# Search among crystals of space group I4mm for a target density

Among 10 crystals of space group I4mm, a crystal with a density of 9.186 g/cm³ (tolerance 0.200 g/cm³) is sought. Each candidate is calculated separately with r2SCAN in VASP. Each candidate is listed with its mean atomic mass, which does not need to be calculated.

```
candidate      mean atomic mass (u)
Ba2SrCaTi4O12                    39
SrTi2PbO6                        49
WSiO5                            42
BaTiPbO4                         65
HfWO5                            63
AlIn6As2P5                       73
BaSrTiO4                         48
Pd2Pt2SiGe3                     106
SnPb4Te2S3                      130
Ge4PbTe2Se3                      99
```

In earlier results for crystals of space group I4mm, crystals with a higher mean atomic mass mostly also had a higher density, and this is used to direct the search.

Starting with BaSrTiO4, the calculation yields a density of 5.457 g/cm³.

To raise the result, Pd2Pt2SiGe3 is chosen, whose mean atomic mass is higher (106 u). Its value is 11.331 g/cm³.

The value is too high. AlIn6As2P5, with its lower mean atomic mass of 73 u, is calculated next and yields 5.716 g/cm³.

From a linear estimate, the target corresponds to a mean atomic mass near 93 u. Ge4PbTe2Se3, with 99 u, is the nearest remaining choice and gives 6.187 g/cm³.

Outcome: no match. Expected range of mean atomic mass, derived from the results so far and the search rule: 99 u to 106 u. Untried candidates within this range: none. Closest computed value: 11.331 g/cm³, for Pd2Pt2SiGe3. Runs performed: four runs.